Runs in VASP 6.6.1 with LDA are used to find the biaxial strain in the (001) plane at which the volume per atom of BaSrZr2O6 (Fm-3m) comes to 13.967 Å³, to within 0.030 Å³. No setting other than -2.4, -1.6, -0.8 and 0 % can be run.

The search begins at -1.6 %, which gives 13.778 Å³.

So far the result is too low. It is known that stretching a crystal usually gives it more volume. The search therefore moves to -0.8 %, which gives 13.946 Å³.

This lies close enough to the target of 13.967 Å³, and the search stops after two runs.